**The share of Se replaced by S that gives Pb2TeSe (Pmmm) a chosen volume per atom**

The target is a volume per atom of 30.2 Å³ for Pb2TeSe (Pmmm), within 0.1 Å³. The setting to vary is share of Se replaced by S. Each run uses r2SCAN+rVV10 in the unnamed plane-wave code. The settings at which a calculation may be performed are restricted to 0, 33.3, 66.7 and 100 %.

The search begins at 0 %. There the value is 31.6 Å³. The first run used a setting at one end of the range. Its result was too high. Only settings on one side remain. The next run uses 66.7 %. It gives 30.7 Å³. The last change helped but fell short. Continue in the same direction to 100 %. There the value is 30.2 Å³. The target is met within the tolerance. That ends the search after three runs.